## Crystals of space group P4/mbm that contain fluorine screened for volume per atom

The target is a volume per atom of 15.8 Å³, within 0.2 Å³. The candidates are 10 crystals of space group P4/mbm that contain fluorine. They are calculated one after the other with PBE+U in VASP. The mean atomic mass is known for every candidate. It is given below:

```
candidate  mean atomic mass (u)
CsK2NiF5                   40.5
RbK2MnF7                   32.0
CsK2MnF5                   40.1
CsNa2NiF5                  37.0
Cs3MnF5                    61.0
CsRb2NiF5                  50.8
KNa2NiF5                   26.5
Rb2NaFeF5                  38.3
RbNa2FeF5                  31.4
Cs2RbVF7                   48.7
```

The choice is guided by earlier results. For crystals of space group P4/mbm that contain fluorine, a higher mean atomic mass mostly means a larger volume per atom. For the first candidate, KNa2NiF5, the volume per atom is 14.4 Å³. The result is below the target, so we pick a crystal with a higher mean atomic mass. This is RbNa2FeF5, with 31.4 u. It yields 15.8 Å³. This is within the tolerance. The search is complete.